Using PBEsol+D3(BJ) in SIESTA 5.4.2, we look for the share of Se replaced by S at which SiGeSn2Se8 (single layer) has a band gap of 0.68 eV, give or take 0.02 eV. We can only run the calculation at 25, 50, 75 and 100 %.

The starting point is 75 %, with a result of 0.50 eV. Too low so far. Since one run gives no direction, we add a run at 25 % and get 0.36 eV.

The last step went the wrong way, so we go to the other side, to 100 %. That gives 0.68 eV. This is close enough to the target of 0.68 eV, and the search ends after three runs.

To keep things easy to follow, all runs are collected below in the order they were done.

```
share replaced (%),band gap (eV)
75,0.50
25,0.36
100,0.68
```